The task was to find, by calculation with PBE0@PBE in GPAW, the strain along [0001] under uniaxial stress at which MgGa3InCdO8 (R3m) has a minimum direct gap of 4.20 eV within 0.01 eV. Before these calculations, the structures had been relaxed with PBEsol. Keep in mind that we can run it at -0.5, 0, +0.5 and +1 %, and at no other setting.

The first run was at 0 %, with a result of 4.23 eV.

This is above the target, but a single run doesn't show which way to move. A second run at +0.5 % gave 4.20 eV. That meets the target within the tolerance, so there was no need to go further. In all, the search used two runs.